# Controlling the minimum direct gap of AlGaF6 (R-3) by biaxial strain in the (0001) plane

At what biaxial strain in the (0001) plane does the minimum direct gap of AlGaF6 (R-3) reach 5.596 eV within 0.008 eV? Runs with PBE in VASP settle this. Calculations are available only at 0, +0.75, +1.5 and +2.25 %, so the answer must be chosen from these settings.

The search begins at +0.75 % with a value of 5.715 eV. The value is above the target. As a single point gives no direction, the next run is at +1.5 %, which yields 5.661 eV. A linear estimate from the last two results puts the target at about +2.40 %, so the run is made at +2.25 %, the closest setting available, and gives 5.600 eV. The result is within the tolerance, which ends the search after three runs.

A complete list of the runs, in the order they were made, appears in the table below.

```
strain (%)	minimum direct gap (eV)
0.75	5.715
1.5	5.661
2.25	5.600
```